### Search among crystals of two elements for a given transverse speed of sound

The task is to find, among 8 crystals of two elements, one with a transverse speed of sound of 3.32 km/s to within 0.08 km/s. Candidates are calculated one by one with RPBE in SIESTA 5.4.2. Earlier calculations give the volume per atom of every candidate, as set out in the following table.

```
candidate           volume per atom (Å³)
GaAs (Pa-3)                        23.29
ZnTe (wurtzite)                    30.57
SiO2 (rutile)                       8.19
ZrTa (Cmmm)                        20.61
HgTe (wurtzite)                    36.88
HgTe (zinc blende)                 36.74
RhW (P4/mmm)                       15.14
CoAg (WC type)                     15.33
```

Earlier results for crystals of two elements show that those with a larger volume per atom mostly have a lower transverse speed of sound. This guides the choice of candidate. Starting with CoAg, one obtains 2.14 km/s. With the result below the target, SiO2 follows, having a volume per atom of 8.19 Å³, which is smaller. Its result is 6.96 km/s. From the last two results, a linear estimate suggests a volume per atom of about 13.58 Å³. The remaining candidate nearest to this is RhW (15.14 Å³), giving 3.09 km/s. Outcome: no match found. The results gathered, taken together with the rule that steered the search, place the volume per atom of the wanted crystal between 8.19 Å³ and 15.14 Å³. No remaining candidate has a volume per atom in that interval. Closest result: RhW, with 3.09 km/s.